Controlling the lattice parameter a of Sc3InB (Pm-3m) with the pressure

The question here is at which pressure the lattice parameter a of Sc3InB (Pm-3m) comes to 4.6340 Å, to within 0.0090 Å. Calculations with r2SCAN in VASP are used to find it. The settings open to us are limited to 0, 3, 6 and 12 GPa, so only these can be considered.

At 0 GPa, the first calculation yields 4.6875 Å. We know that pressure usually shortens the lattice parameters. With the current value too high, this points to 3 GPa as the next setting, and the run there gives 4.6344 Å. That lies close enough to the target of 4.6340 Å, and the search is complete after two runs.